**Determination of the pressure at which RuO2 (rutile) attains a prescribed minimum optical phonon frequency**

This problem asks for the pressure that brings the minimum optical phonon frequency of RuO2 (rutile) to 169 cm⁻¹, within 1 cm⁻¹. Each run is a PBEsol calculation in VASP 6.6.1. Calculations can be carried out only at the following settings: 0, 3, 6 and 9 GPa.

The search begins at 6 GPa, where the result is 166 cm⁻¹. This is below the target. To learn which way to go, a second run is made at 0 GPa, which gives 180 cm⁻¹. As the target lies between the results at 0 GPa and 6 GPa, a setting between them, 3 GPa, is tried next. It gives 173 cm⁻¹. No available setting meets the target of 169 cm⁻¹. The neighbouring settings 3 GPa and 6 GPa bracket it, yet both results fall outside the tolerance. The nearest is 6 GPa, at 166 cm⁻¹, and linear interpolation between the two places the target at about 4.7 GPa.